Searching crystals that contain sulfur for a chosen band gap

Using r2SCAN+D3(BJ) in VASP, we calculate the band gap of 15 crystals that contain sulfur one at a time until one reaches 1.71 eV, within 0.09 eV. The crystal structures entering these calculations had been relaxed with PBEsol in a prior step. The following table gives the mean atomic mass, already available for all candidates.

| candidate | structure | mean atomic mass (u) |
|---|---|---|
| Be2Cd3TeS4 | I-4m2 | 61 |
| AgGaS2 | I-42d | 60 |
| ZnS | P6_3mc | 49 |
| MgCu2SeS2 | I-4m2 | 49 |
| SnS2 | I-42d | 61 |
| Zn5TeSe2S2 | Imm2 | 68 |
| MgCd2SeS2 | I-4m2 | 65 |
| Ga2Cd2BiSbS8 | C2 | 68 |
| Eu2TeS | P4/mmm | 116 |
| MgHgSi2S6 | R3 | 47 |
| Mg2Pb3SeS4 | Imm2 | 88 |
| Sm2TeS2 | P-3m1 | 98 |
| SnS2 | Fd-3m | 61 |
| CdHgSeS | P3m1 | 106 |
| Al2CS | P3m1 | 25 |

Earlier results give a useful pointer here: among crystals that contain sulfur, those with a higher mean atomic mass tend, in most cases, to have a smaller band gap.

We begin with MgCd2SeS2, for which the calculation gives 1.93 eV. This is too high, so a crystal with a higher mean atomic mass is chosen next: Zn5TeSe2S2, with a mean atomic mass of 68 u. It gives 1.68 eV. With Zn5TeSe2S2 at 1.68 eV, the target is met.